This entry determines the biaxial strain in the (001) plane at which the volume per atom of Ba3ZrTi2O9 (P4mm) reaches 13.198 Å³, within 0.020 Å³, using PBEsol calculations in Quantum ESPRESSO. Of all possible settings, only -2, -1, 0, +1 and +2 % are covered by calculations.

A first calculation at 0 % returns 13.291 Å³. The value so far is too high. Since stretching a crystal usually gives it more volume, the next setting is -1 %, on the side this points to. It gives 13.192 Å³. With that, the result lies within the tolerance, and the search stops after two runs.